Tuning the transverse strain of Ti3Sn (Cu3Au type) by strain along [001] under uniaxial stress

Calculations with SevenNet-l3i5, run in SevenNet 0.13.0, were set up to find the strain along [001] under uniaxial stress at which the transverse strain of Ti3Sn (Cu3Au type) reached -0.328 %, give or take 0.070 %. Only a fixed set of settings was available for the simulations: -1.5, -0.75, +0.75 and +1.5 %.

The search began at -1.5 %, which gave 0.678 %.

With the current value too high, the search drew on a basic fact: a crystal that is stretched in one direction usually shrinks across it. Following it, the next run was made at +0.75 % and gave -0.327 %. This matched -0.328 % closely enough, and the search was complete.